Search among crystals that contain sulfur for a given band gap

Search among 10 crystals that contain sulfur for a band gap of 0.65 eV, within 0.09 eV. Each candidate is calculated separately with PBEsol, using GPAW 26.7.0. The structures used here are those relaxed with r2SCAN.

The following table lists the mean atomic mass of the candidates, which is known beforehand.

| candidate | structure | mean atomic mass (u) |
|---|---|---|
| Hf2SeS | Imm2 | 117.00 |
| CsFeS2 | Immm | 63.22 |
| BeAg2SnS4 | I-4 | 58.96 |
| Li2ZnSiS4 | Pmn2_1 | 29.45 |
| ZnGaSbS | R3m | 72.23 |
| CuSbS2 | Pnma | 62.36 |
| AlAgSeS | R3m | 61.47 |
| PdS | P4_2/mmc | 69.24 |
| ZnCd3TeSe2S | Cm | 90.03 |
| Na3AsS4 | I-42m | 34.02 |

Earlier results for crystals that contain sulfur show that those with a higher mean atomic mass mostly have a smaller band gap. This guides the choice of the next candidate.

We start with ZnGaSbS. The result is 0.00 eV.

To raise the result, BeAg2SnS4 is taken next, with a lower mean atomic mass of 58.96 u. It gives 0.90 eV.

A line through the last two points meets the target at a mean atomic mass of about 62.65 u. CuSbS2, with 62.36 u, lies closest and yields 0.63 eV.

This crystal meets the target 0.65 eV within the tolerance, so it is the one sought. The search ends after three runs.